Finding a crystal with a given effective hole mass among crystals of three elements

We look for a crystal with an effective hole mass of 1.900 mₑ, within 0.100 mₑ, among 15 crystals of three elements. Each candidate is calculated separately with PBE, using SIESTA.

For each candidate, the band gap has been computed before. The following table lists these values.

```
candidate              band gap (eV)
BaGeO3 (P6_3mc)                 3.01
SrPbO2 (P4/mmm)                 0.43
ScPtSb (half-Heusler)           0.64
Y2GaH9 (P-3m1)                  2.09
Ga3AlN4 (R3m)                   1.97
MgZnSe2 (Cm)                    1.85
GeSnO3 (Cm)                     0.37
MgZnO2 (Pmn2_1)                 1.91
LuScF6 (P-3m1)                  5.80
SiCO4 (Cc)                      6.27
HgPb3Te4 (R3m)                  0.49
NbTlO4 (Cmmm)                   0.95
La2MgO4 (I4/mmm)                2.54
Cs5AgSe3 (P-62m)                0.98
ZnHgS2 (P3m1)                   0.51
```

The search is guided by a trend seen in earlier results for crystals of three elements, where a larger band gap mostly comes with a larger effective hole mass.

For ScPtSb, the first candidate, the result is 0.219 mₑ. The result lies below the target, so the next choice is BaGeO3, with a larger band gap of 3.01 eV. This gives 2.194 mₑ. A straight line through the last two results puts the target at a band gap of about 2.66 eV. Of the crystals left, La2MgO4 comes nearest (2.54 eV), and it gives 1.880 mₑ. This is the crystal the search was looking for, so no further candidates need to be checked.